The question here is at which biaxial strain in the (001) plane the minimum direct gap of Mg3Cd2O5 (Immm) reaches 1.740 eV, within 0.004 eV. We answer it with LDA calculations in CP2K. The available settings are limited to 0, +1, +2 and +3 %.

Starting at 0 %, the result is 1.761 eV. The value from the first run, made at one end of the range of settings, is too high. The remaining candidates all lie on one side of it. Taking +2 % next, we get 1.710 eV. From a straight line through the previous two runs, the estimate is about +0.8 %. The next run is at +1 %, as near to it as we can get, giving 1.740 eV. The search is complete after three runs. The setting +1 % gives 1.740 eV, which meets the target of 1.740 eV.